Finding the biaxial strain in the (001) plane that gives Co2NiPtSi4 (Pm) a chosen mean nearest-neighbour distance

The question here is at which biaxial strain in the (001) plane the mean nearest-neighbour distance of Co2NiPtSi4 (Pm) comes within 0.001 Å of 2.275 Å. I answered it with PBEsol calculations in VASP 6.6.1. Only the settings -1.5, -1, -0.5 and 0 % are open to calculation here.

My first run was at 0 %, and the result is 2.281 Å.

So far the value is too high. Since stretching a crystal usually moves its atoms apart, I moved to -0.5 %, which gives 2.278 Å.

A straight line through the last two runs reaches the target at about -1.00 %. The nearest setting available is -1 %, which gives 2.275 Å.

This is within the tolerance, so I ended the search here.